Using Stillinger-Weber in LAMMPS 22 Jul 2025, we look for the share of Zn replaced by Cd that brings the volume per atom of HgZnTe2 (Cm) to 31.871 Å³, with a tolerance of 0.100 Å³. The available settings are limited to 0, 33.3, 66.7 and 100 %.

The first calculation is done at 0 %. It comes out at 30.922 Å³. The value from the first run, made at one end of the range of settings, is too low. The remaining candidates all lie on one side of it. Taking 66.7 % next, we get 32.844 Å³.

Drawing a straight line through the last two results, we expect the target near 33 %. We take the closest available setting, 33.3 %, and get 31.868 Å³. The result falls within the tolerance, so the search is finished after three runs.